Here is a search problem. Which of these 11 crystals that contain molybdenum has a mean nearest-neighbour distance of 2.5337 Å to within 0.0200 Å? We answer it with VASP 6.6.1 at the PBE level, one candidate after another.

Each candidate's mean atomic mass is known in advance and listed here.

| candidate | structure | mean atomic mass (u) |
|---|---|---|
| ZrTi2MoSi4 | C2/m | 49.41 |
| TiMoCN | R3m | 42.46 |
| AlPtMo6 | Pm-3 | 99.72 |
| Hf2TiMoSi8 | P2 | 60.46 |
| WMo2 | I4/mmm | 125.25 |
| NbMoTe2Se2 | P2/m | 100.33 |
| MoAsP | Cmc2_1 | 67.28 |
| CrMo3N4 | P2/m | 49.48 |
| Ti2WMoC2N2 | Pm | 53.45 |
| Nb7MoN8 | Pmm2 | 53.65 |
| WMo3Si8 | Immm | 58.03 |

Among crystals that contain molybdenum, a higher mean atomic mass has mostly gone with a larger mean nearest-neighbour distance in earlier results, which tells us where to look.

Starting with TiMoCN, we get 2.1282 Å.

Since the result is too low, AlPtMo6 comes next. Its mean atomic mass of 99.72 u is higher. The calculation gives 2.5344 Å.

So this crystal is the one we were looking for.